Which pressure gives SiO2 (Cc) the required mean nearest-neighbour distance

MACE-MPA-0 calculations in MACE locate the pressure that gives SiO2 (Cc) a mean nearest-neighbour distance of 1.618 Å, within 0.001 Å. The setup permits calculations at 0, 2, 4 and 6 GPa and at no other settings.

At 4 GPa, the first run yields 1.615 Å. The current result is too low, and pressure usually brings the atoms closer together. The search therefore tries 2 GPa next and obtains 1.618 Å. That result meets the tolerance, and the search ends after two runs.